Here we search for the biaxial strain in the (001) plane that brings the volume per atom of Si4Ge4PbC (Imm2) to 21.01 Å³, to within 0.03 Å³. Each trial is a calculation with PET-MAD-S 1.6 in UPET 0.3.1. Only 0, +1, +2 and +3 % are available as settings for the runs, and any answer must be chosen from among them.

Our first calculation, at +1 %, yields 20.80 Å³. With a value that is too low, we can use what physics tells us to pick the next setting. In this case stretching a crystal usually gives it more volume, which points toward +3 %, and that setting gives 21.23 Å³. If we draw a straight line through the two most recent results, it meets the target near +2.0 %. We therefore run at +2 %, the closest available setting, and get 21.02 Å³. That is close enough to 21.01 Å³, so the answer is +2 %, where the value is 21.02 Å³. Altogether we needed three runs.

Before moving on, let us collect the runs we have just described in one table, keeping the order in which they were done.

```
strain (%)  volume per atom (Å³)
1                          20.80
3                          21.23
2                          21.02
```